Out of 11 crystals of space group P4mm that contain palladium, I want one whose density of states near the Fermi level comes to 0.292 states/eV per atom within 0.050 states/eV per atom. The calculations use PBEsol in VASP 6.6.1, and I do them for one candidate at a time. Earlier calculations give the volume per atom for each candidate, as follows.

| candidate | volume per atom (Å³) |
|---|---|
| BaPd2TeC | 20.60 |
| ZnInCdPd | 17.52 |
| MnNi4Pd2Pt | 12.35 |
| YPd3Ge | 17.79 |
| Pd2SiGe | 14.66 |
| MnFeCo3Pd3 | 12.49 |
| ZnPdRuPb | 16.07 |
| Fe3PdPt | 12.89 |
| CoPd3Si2Ge2 | 13.93 |
| MnNi3PdPt3 | 12.95 |
| CoNi4Pd2Pt | 12.15 |

Earlier results for crystals of space group P4mm that contain palladium show that those with a larger volume per atom mostly have a lower density of states near the Fermi level. This relation guides the choice among the candidates.

First run: MnFeCo3Pd3, giving 0.990 states/eV per atom.

That is too high, so the next candidate should have a larger volume per atom. I chose ZnInCdPd, whose volume per atom is 17.52 Å³. It gives 0.269 states/eV per atom.

This is the crystal I was looking for, so the search ends here.